## Setting the strain along [100] under uniaxial stress to reach a wanted band gap for NaMgBO3 (C2/c)

In this exercise we ask at which strain along [100] under uniaxial stress the band gap of NaMgBO3 (C2/c) reaches 7.239 eV, within 0.004 eV. We answer it with GLLB-SC calculations in GPAW. A relaxation with PBE provided the crystal structures for these calculations. For this exercise, a calculation can be done at -1, -0.5, 0, +0.5 and +1 %, but not in between or beyond these values.

Run one is at 0 % and yields 7.263 eV.

That is too high. From one run we cannot tell which way to go, so we try +0.5 % next. It gives 7.241 eV.

This is within the tolerance, so the search ends here.